Calculations with VASP at the G0W0@PBEsol level are employed to determine the strain along [1-100] under uniaxial stress at which the band gap of HfS2 (CdI2 type) equals 1.680 eV within 0.004 eV. Structural relaxation preceded the calculations and was performed with PBE+D3(BJ). Calculations are available only at -2, -1, 0, +1 and +2 %, so the answer has to be drawn from these settings.

At +2 %, the initial calculation yields 1.702 eV.
A value that is too high at the very end of the range leaves only the settings on one side to be tried, and the search accordingly moved to +1 %, where the result was 1.692 eV.
The last two results, joined by a straight line, point to a setting of about -0.2 %. The nearest one, 0 %, gives 1.683 eV.
This lies within the tolerance, and the search ended there.